We searched 9 crystals of space group P-43m for one with a band gap of 0.436 eV, to within 0.090 eV. Candidates were calculated one after the other with LDA in GPAW 26.7.0. Before these calculations, the structures were relaxed with a different method, r2SCAN.

The table below lists the mean atomic mass of each candidate, which is already known.

| candidate | mean atomic mass (u) |
|---|---|
| In3BN4 | 51.41 |
| Be4Se3O | 36.12 |
| Ga3InP4 | 55.99 |
| Ga4Bi3Sb | 128.45 |
| Be4SO3 | 14.51 |
| ZnCd3S4 | 66.36 |
| Cu4I3Cl | 83.79 |
| LuSc3N4 | 45.73 |
| V4Fe4BiSb3 | 83.45 |

In earlier results for crystals of space group P-43m, the mean atomic mass and the band gap mostly move in opposite directions, so that a higher mean atomic mass goes with a smaller band gap. We use this to pick candidates.

The search begins with ZnCd3S4. Its band gap is 0.998 eV.

This is too high, so the next candidate should have a higher mean atomic mass. We chose Cu4I3Cl, with a mean atomic mass of 83.79 u, which gives 0.771 eV.

The value lies above the target. A crystal with a higher mean atomic mass is therefore next: Ga4Bi3Sb, whose mean atomic mass is 128.45 u. It gives 0.000 eV.

We ended the search at this point. Both the values obtained so far and the rule used to pick candidates indicate that the wanted crystal should have a mean atomic mass between 83.79 u and 128.45 u. No candidate left untried lies in this window. The nearest value came from Cu4I3Cl (0.771 eV).